Calculations with PET-OMat-S in UPET are used to identify which of 11 crystals that contain titanium has a density of 9.129 g/cm³, within 0.200 g/cm³. The candidates are treated one at a time. The following table gives the mean atomic mass of every candidate, which is known in advance.

\begin{tabular}{lr}
\hline
candidate & mean atomic mass (u) \\
\hline
SrTi2PbO6 (P4/mmm) & 49 \\
Ti3Cu2Mo (P4/mmm) & 61 \\
Ti2TaCoSi4 (Pmmm) & 56 \\
ZrTi2NiSi4 (Pmm2) & 45 \\
Ti3CrCN3 (Cm) & 31 \\
TiTaO4 (Pmmm) & 49 \\
TiTa5C3N3 (Imm2) & 86 \\
HfTi2TaSi4 (Pmm2) & 71 \\
ZrTi3S8 (Cmmm) & 41 \\
TiNi2Cu (R3m) & 57 \\
HfTiPb2O6 (I4/m) & 74 \\
\hline
\end{tabular}

In earlier results for crystals that contain titanium, the mean atomic mass and the density mostly rise together: a higher mean atomic mass goes with a higher density. This is used to select candidates.

The search begins with ZrTi2NiSi4, which gives 4.917 g/cm³.

With the value too low, HfTiPb2O6 is chosen next for its higher mean atomic mass of 74 u. Its result is 9.192 g/cm³.

This crystal is therefore the one sought, and the search ends.